Worked example: a target effective electron mass among crystals with the rock-salt structure

Find, among 12 crystals with the rock-salt structure, one with an effective electron mass of 0.38 mₑ within 0.01 mₑ. Each candidate is calculated in turn with PBE+D3(BJ) in Quantum ESPRESSO. Start from minimum direct gap, known for each candidate from earlier calculations.

```json
[
  {"candidate": "NaH", "minimum direct gap (eV)": 4.767},
  {"candidate": "RbBr", "minimum direct gap (eV)": 4.361},
  {"candidate": "RbI", "minimum direct gap (eV)": 3.915},
  {"candidate": "NaI", "minimum direct gap (eV)": 3.779},
  {"candidate": "ZnO", "minimum direct gap (eV)": 2.219},
  {"candidate": "CsF", "minimum direct gap (eV)": 5.760},
  {"candidate": "MgS", "minimum direct gap (eV)": 3.954},
  {"candidate": "BaSe", "minimum direct gap (eV)": 2.137},
  {"candidate": "CsBr", "minimum direct gap (eV)": 4.399},
  {"candidate": "KI", "minimum direct gap (eV)": 4.026},
  {"candidate": "CsI", "minimum direct gap (eV)": 3.993},
  {"candidate": "MgO", "minimum direct gap (eV)": 4.783}
]
```

Earlier results for crystals with the rock-salt structure show that a larger minimum direct gap mostly goes with a larger effective electron mass. This guides the choice.

First, ZnO. Its effective electron mass comes out as 0.18 mₑ.

To bring the value up, we choose a larger minimum direct gap. NaH has 4.767 eV and gives 0.47 mₑ.

By a straight line through the last two points, the target needs a minimum direct gap near 3.976 eV. CsI, with 3.993 eV, is closest among the rest and yields 0.35 mₑ.

Linear estimate from the last two results: a minimum direct gap of about 4.187 eV. The closest remaining candidate is KI, at 4.026 eV. It gives 0.33 mₑ.

KI goes the wrong way, contrary to the rule of thumb. So minimum direct gap is not the whole story. We go on. To bring the value up, we choose a larger minimum direct gap. CsBr has 4.399 eV and gives 0.38 mₑ.

This is the one looked for. It agrees with 0.38 mₑ within the tolerance.